**Identifying which of the crystals of space group P-6m2 meets a set volume per atom**

This search looked for a crystal among 11 crystals of space group P-6m2 whose volume per atom was 22.46 Å³ to within 0.50 Å³. Each candidate was calculated separately with PBE in VASP 6.6.1. The table below gives the known mean atomic mass of each candidate.

| candidate | mean atomic mass (u) |
|---|---|
| Be3CdO4 | 25.4 |
| CrSiS | 37.4 |
| La2HfO2 | 97.7 |
| Al2W3 | 121.1 |
| Sb2Te2O3 | 78.1 |
| Sc2GaN3 | 33.6 |
| ZnBe4Te | 38.2 |
| La2SbAs3 | 104.1 |
| B3As4 | 47.4 |
| TiW3 | 149.8 |
| Mg2Si3N | 24.5 |

Earlier results for crystals of space group P-6m2 showed that those with a higher mean atomic mass mostly had a larger volume per atom. This guided the choice of candidates.

Sb2Te2O3 was calculated first and gave 24.95 Å³. Being too high, the value called for a crystal with a lower mean atomic mass. ZnBe4Te, at 38.2 u, was chosen and gave 18.17 Å³. Being too low, the value called for a crystal with a higher mean atomic mass. B3As4, at 47.4 u, was chosen and gave 22.29 Å³. This crystal was accepted as the one sought, which ended the search.